**Target maximum gap near the Fermi level among silicon-doped crystals**

Using PBE in VASP, we look through 11 silicon-doped crystals one by one for a maximum gap near the Fermi level of 0.963 eV, within 0.100 eV. Earlier calculations provide the distance to the site's neighbours for every candidate, shown here.

| candidate | crystal structure | defect | mean distance to neighbours (Å) |
|---|---|---|---|
| Zn2PI | – | Si-doped, sheet, cell of 36 atoms | 2.39 |
| AlAs | zinc blende | Si-doped, cell of 32 atoms | 2.44 |
| InAlN2 | P3m1 | Si-doped, cell of 36 atoms | 1.79 |
| AlGa2As3 | P3m1 | Si-doped, cell of 24 atoms | 2.44 |
| C | diamond | Si-doped, cell of 54 atoms | 1.73 |
| CaCd2P2 | P-3m1 | Si-doped, cell of 30 atoms | 2.82 |
| Sb2Te2S | – | Si-doped, sheet, cell of 30 atoms | 2.81 |
| GaInP2 | R3m | Si-doped, +1.5% biaxial strain in the (0001) plane, cell of 28 atoms | 2.50 |
| Al2GaN3 | Cm | Si-doped, cell of 36 atoms | 1.79 |
| Ga6AsP5 | R3 | Si-doped, cell of 24 atoms | 2.30 |
| AlBO3 | R-3c | Si-doped, cell of 40 atoms | 1.65 |

Among silicon-doped crystals, a larger distance to the site's neighbours has mostly gone with a smaller maximum gap near the Fermi level in earlier results. We use this to choose the next candidate.

The search begins with Si-doped GaInP2, giving 0.576 eV. The value falls short of the target, which points to a smaller distance to the site's neighbours. The next candidate is Si-doped Zn2PI, with 2.39 Å, giving 0.997 eV. This is the crystal in question, found after two runs.